We ask which of 12 crystals of space group R-3m that contain carbon has a c-axis product of resistivity and mean free path of 12.602 ×10⁻¹⁶ Ω m², within 1.000 ×10⁻¹⁶ Ω m². We compute the c-axis product of resistivity and mean free path for one candidate at a time with r2SCAN in the unnamed code.

Earlier calculations give the volume per atom of each candidate, as listed below.

```
candidate	volume per atom (Å³)
ZrTiC2	11.6
Ti2AlC	13.9
Ti2GaC	13.6
NbVC2	10.1
TaVC2	10.1
Zr3C2	15.7
VAlC2	9.2
Nb2AlC	14.8
ZrHfC2	12.8
TiTaC2	10.6
ZrTaC2	12.0
HfTaC2	11.7
```

Earlier results for crystals of space group R-3m that contain carbon show that a larger volume per atom mostly goes with a larger c-axis product of resistivity and mean free path. This trend guides the choice of candidates.

We start with Ti2GaC, which gives 40.184 ×10⁻¹⁶ Ω m².

The value lies above the target, so we move to a smaller volume per atom. TaVC2 has 10.1 Å³ and gives 11.924 ×10⁻¹⁶ Ω m².

With this result inside the tolerance, the search identifies this crystal and stops.